## Searching crystals that contain yttrium for one with a wanted band gap

I looked for a crystal with a band gap of 4.476 eV, within 0.200 eV, among 15 crystals that contain yttrium, working through them one at a time with LDA in GPAW 26.7.0.

Earlier calculations give the formation energy for every candidate, and I have collected these in the following table.

| candidate | formation energy (eV/atom) |
|---|---|
| YSe (rock salt) | -1.9240 |
| YIr (CsCl type) | -0.7769 |
| Y2BrNF2 (P-6m2) | -3.0251 |
| YTaO4 (P-4m2) | -3.4796 |
| YScO3 (R-3c) | -3.8572 |
| LaYAl2O6 (P-3m1) | -3.4895 |
| Y2Si3O9 (P6_3/mcm) | -3.3997 |
| YInAgAu3 (R3m) | -0.4607 |
| Y4As2S3 (P-6m2) | -1.7421 |
| YCu2Ge2 (I4/mmm) | -0.5814 |
| YAlO3 (P3m1) | -3.3750 |
| KYNb2O6 (I-42m) | -3.0607 |
| YAgTe2 (I-42d) | -0.6576 |
| YNiO3 (P6_3/mmc) | -2.4330 |
| YScO3 (R-3) | -3.9058 |

The choice was guided by earlier results for crystals that contain yttrium, where those with a higher formation energy mostly have a smaller band gap. To begin with I took YIr, which gave 0.000 eV. This was too low, which called for a lower formation energy. I chose YScO3 (R-3c) at -3.8572 eV/atom, and the result was 3.773 eV. To bring the value up, the next candidate needed a lower formation energy, so I took YScO3 (R-3) (-3.9058 eV/atom), which gave 4.423 eV. That matches 4.476 eV, so this crystal is the one the search was after.